**What share of Sc replaced by Al brings the maximum zone-centre vibration frequency of YSc5N6 (C2/m) to a target value**

Here the goal is a maximum zone-centre vibration frequency of 724 cm⁻¹ for YSc5N6 (C2/m), within 3 cm⁻¹, and the setting to vary is share of Sc replaced by Al. All runs use MACE-MPA-0 in MACE 0.3.16. The available runs are at 0, 20, 60 and 80 %, and computing at any other setting was not possible.

Starting at 0 %, the result is 655 cm⁻¹. With the first run at the end of the range already too low, the search could only move one way. Running 60 % gave 698 cm⁻¹. Drawing a straight line through the last two points puts the target near 96 %. At 80 %, the closest setting available, the result is 723 cm⁻¹. This one is within tolerance: 723 cm⁻¹ at 80 %. That makes three runs in all.